## Finding the right biaxial strain in the (001) plane for the strain normal to the plane of HfTiO4 (Pnc2)

Our aim was to tune the biaxial strain in the (001) plane until the strain normal to the plane of HfTiO4 (Pnc2) came within 0.20 % of -1.21 %. All runs were done in MACE with MACE-MPA-0. Only the settings -2.4, -1.2, +1.2 and +2.4 % were possible for the runs.

At -2.4 %, the result is 2.55 %.

Since a crystal that is stretched in a plane usually gets thinner across it and our value was too high, it made sense to try -1.2 % next. That run gave 1.24 %.

From a straight line through the last two runs we expect the target at about +1.0 %. The nearest setting is +1.2 %, giving -1.19 %.

That is within the tolerance, so the search stops here.